Screening of crystals of space group Pm for a specified Young's modulus

The question is which of 9 crystals of space group Pm has a Young's modulus of 219 GPa, within 8 GPa. The Young's modulus is calculated with MACE-MPA-0 in MACE, one candidate at a time. The candidates and their volume per atom, as known from earlier calculations, are set out below.

```
candidate,volume per atom (Å³)
La8Te3Se3N4,27.3
PdPt2RuSi2Ge2,15.5
CoNi3SiGe3,13.1
CoPd3SiGe3,15.2
BiSb2As5Te6,29.3
CoPt3SiGe3,15.5
CrFeB7C,7.1
TaNbN2,11.4
Ni4SiSn3,15.7
```

The choice was guided by earlier results for crystals of space group Pm, in which a larger volume per atom usually accompanied a lower Young's modulus.

The initial candidate, PdPt2RuSi2Ge2, has a calculated Young's modulus of 169 GPa.

The value being too low, the search turns to CoNi3SiGe3, which has a smaller volume per atom (13.1 Å³). Its calculated value is 172 GPa.

Since the value falls short of the target, the next candidate is TaNbN2, whose volume per atom is smaller at 11.4 Å³. Its result is 270 GPa.

The search ended without a match. Taken together, the results and the rule that guided the search place the sought crystal at a volume per atom between 11.4 Å³ and 13.1 Å³, yet none of the remaining candidates falls within that interval. The closest value obtained was that of CoNi3SiGe3, at 172 GPa.